A target bulk modulus among crystals that contain phosphorus

The workflow calculates the bulk modulus of 10 crystals that contain phosphorus, one at a time. It stops when a result lies within 1.0 GPa of 54.3 GPa. The calculations use PET-OMAD-S in UPET 0.3.1.

Each candidate has a mean nearest-neighbour distance from earlier calculations. These values are collected in the following table.

```
candidate      structure  mean nearest-neighbour distance (Å)
KRh2P2            I4/mmm                                 2.53
Al2AsP              P3m1                                 2.40
Al8SbAsP6            R3m                                 2.39
AlGaSbP            I-4m2                                 2.46
AlIn4SbAs2P2          C2                                 2.51
Ga2InP3             Imm2                                 2.38
Nb4AsP3             Fdd2                                 2.52
AlBSbP              P3m1                                 2.15
Al2GaIn2As3P2         Pm                                 2.44
K4Mg4Sb3P           I4mm                                 3.00
```

In earlier results for crystals that contain phosphorus, the mean nearest-neighbour distance and the bulk modulus mostly move in opposite directions. Candidates with a larger mean nearest-neighbour distance are therefore expected to have a lower bulk modulus. This guides the choice.

The search begins with Al2AsP, which gives a bulk modulus of 74.2 GPa. The target is lower than this result. The next choice is Nb4AsP3, whose mean nearest-neighbour distance is larger, at 2.52 Å. It gives 172.0 GPa. The result for Nb4AsP3 moved away from the target, against the rule of thumb. So the mean nearest-neighbour distance is not all that counts. The search continues. Since the value is too high, the next crystal needs a larger mean nearest-neighbour distance. K4Mg4Sb3P has a mean nearest-neighbour distance of 3.00 Å. Its calculated value is 22.5 GPa. This result is too low. The next candidate therefore has a smaller mean nearest-neighbour distance. It is KRh2P2, with a mean nearest-neighbour distance of 2.53 Å. Its result is 54.9 GPa. This is the crystal the search was looking for. It was found after four runs.